The question was at which strain along [110] under uniaxial stress the minimum direct gap of Sr2HfSnO6 (I4/m) would be 4.728 eV, with a tolerance of 0.008 eV. It was answered by runs with r2SCAN in VASP 6.6.1. The geometries used here came from an earlier relaxation with PBE. At no setting other than -3, -2, -1 and 0 % was a run possible.

Starting at 0 %, the calculation returned 4.580 eV. The first run, at an extreme setting, had fallen short of the target. With only one direction open, -2 % came next. Its result was 4.687 eV. The straight line through the two most recent results crossed the target near -2.8 %. At -3 %, the nearest available setting, the result was 4.733 eV. This lay within the tolerance, and no further settings were tried.